## Picking one of the crystals that contain lead by its band gap

This page tracks a search through 12 crystals that contain lead for a band gap of 0.9 eV within 0.1 eV, with each candidate calculated separately in VASP 6.6.1 at the G0W0@r2SCAN level. The crystal structures used here had been relaxed beforehand with HSE06.

For guidance, the table below gives the known mean atomic mass of each candidate.

| candidate | mean atomic mass (u) |
|---|---|
| ZrAl2PbO6 (R32) | 44.8 |
| Li8SnPbO8 (Amm2) | 28.3 |
| Ca2PbO4 (I4/mmm) | 50.2 |
| GePb3Te4 (R3m) | 150.6 |
| GePbTe2 (Pm) | 133.8 |
| CdPb5S6 (C2/m) | 111.7 |
| BaTi2PbO6 (Pmm2) | 53.6 |
| PbTe (rock salt) | 167.4 |
| Ba2CaTi4PbO12 (Fmm2) | 45.3 |
| Ti3Pb2O8 (C2/m) | 52.8 |
| CsPbI3 (Cmcm) | 144.2 |
| Ge3PbTe4 (R3m) | 116.9 |

Among crystals that contain lead, a higher mean atomic mass has mostly gone together with a smaller band gap in earlier results. We use this to choose the next candidate.

A first calculation for Ca2PbO4 gives a band gap of 2.8 eV.

Because the result is too high, we choose Ge3PbTe4 next, whose mean atomic mass of 116.9 u is higher. Its value is 0.9 eV.

This crystal therefore fulfils the search, which ends after two runs.